The question here is the biaxial strain in the (001) plane at which the phonon-limited electron mobility at 300 K of SiGe (zinc blende) comes to 1070 cm²/(V s), within 10 cm²/(V s). It is answered by calculations with PBEsol in Quantum ESPRESSO. The mobility also draws on other calculations: HSE06 bands from VASP, and GGA electron–phonon couplings from Quantum ESPRESSO. Calculations can be done at -1.5, -1, -0.5 and 0 % and at no other setting.

The first run, at −1.5 %, gives 1162 cm²/(V s). A value that is too high at the outermost setting leaves a single direction open. The search therefore continues with −1 % and obtains 1130 cm²/(V s). A straight line through the two latest results crosses the target near −0.06 %. The closest available setting is 0 %, and it yields 875 cm²/(V s). Since the target falls between the results at −1 % and 0 %, a run at −0.5 %, which lies between the two, comes next and gives 1074 cm²/(V s). With this value the target of 1070 cm²/(V s) is met, and no further run is needed. Between the runs, an interpolation gives about −0.490 % as the setting for exactly 1070 cm²/(V s).